The aim is to establish, by BLYP calculations in SIESTA 5.4.2, the share of O replaced by S at which the density of ZnO (zinc blende) equals 5.3 g/cm³ to within 0.1 g/cm³. Calculations can only be run at the following settings: 0, 25, 50 and 75 %.

At 25 % the result is 4.8 g/cm³. That is too low. To establish the direction, a second run at 0 % was made, giving 5.3 g/cm³. The value falls within tolerance, which concludes the search after two runs.